### Exercise: finding a target minimum direct gap among crystals of two elements

Using GPAW with PBEsol, we calculate the minimum direct gap of 8 crystals of two elements, one at a time, looking for a value of 0.5 eV within 0.1 eV. Each crystal structure was first relaxed with PBE, and the calculations were then performed on the relaxed structures. The following table gives the known mean atomic mass for each candidate.

```
candidate       mean atomic mass (u)
Si2Ge (P3m1)                   42.93
GeO2 (P3_121)                  34.88
ZnS (wurtzite)                 48.72
Si3N4 (P6_3/m)                 20.04
OsSi (P2_13)                  109.16
WS3 (P4/ncc)                   70.00
ZnS (P6_3mc)                   48.72
InP (wurtzite)                 72.90
```

Earlier results for crystals of two elements show that those with a higher mean atomic mass mostly have a smaller minimum direct gap, and we use this to guide the choice. For ZnS (P6_3mc), the first candidate, the calculated minimum direct gap is 1.9 eV. Too high. A higher mean atomic mass should help, so InP is next, with a mean atomic mass of 72.90 u. It gives 0.4 eV. The target of 0.5 eV is met within the tolerance, so this is the crystal we wanted.